Using PBEsol in Quantum ESPRESSO, we will search for the thickness of a film with (10-10) faces at which the electron affinity of K2GeF6 (P-3m1) comes to 1.367 eV, allowing a deviation of 0.006 eV. Keep in mind that runs can only be done at the following settings: 4.9, 9.7, 14.6 and 19.5 Å.

At 14.6 Å, the first run comes out at 1.385 eV.

Too high so far. One run is not enough to tell the direction, so the next calculation is at 19.5 Å, giving 1.409 eV.

This step went in the wrong direction. Turning around, we run at 9.7 Å and get 1.369 eV.

This result is close enough to the target of 1.367 eV, and the search stops here after three runs.